## Target surface energy within a group of films with (100) faces that contain ruthenium

Question: which of 11 films with (100) faces that contain ruthenium has a surface energy of 2.4 J/m², within 0.1 J/m²? The surface energy is calculated with PBEsol in Quantum ESPRESSO, one candidate at a time.

Known mean nearest-neighbour distance, taken from earlier calculations, per candidate:

| candidate | crystal structure | film | mean nearest-neighbour distance (Å) |
|---|---|---|---|
| NiRuSi4(100) | C2/m | 18.6 Å | 2.32 |
| Rh5Ru(100) | C2/m | 17.0 Å | 2.63 |
| NiRuGe2(100) | Pmn2_1 | 6.3 Å | 2.35 |
| NbRuO4(100) | Cmmm | 9.7 Å | 1.94 |
| RuO2(100) | rutile | 8.9 Å | 1.91 |
| SrRu2As2(100) | I4/mmm | 6.3 Å | 2.56 |
| TaNbRu2(100) | P2/m | 9.0 Å | 2.62 |
| Nb2RuWN3(100) | Imm2 | 4.2 Å | 2.05 |
| CoRuSiGe(100) | P2_1 | 13.9 Å | 2.36 |
| YRu2Si2(100) | I4/mmm | 6.2 Å | 2.49 |
| NiRuSi2(100) | P2_1 | 13.7 Å | 2.34 |

Trend for films with (100) faces that contain ruthenium: larger mean nearest-neighbour distance, mostly higher surface energy. Used to guide the search. Starting with NiRuSi4(100) gives a surface energy of 1.4 J/m². This is too low. The next candidate is TaNbRu2(100), whose mean nearest-neighbour distance is larger, at 2.62 Å. It gives 2.5 J/m². This crystal meets the target. Done.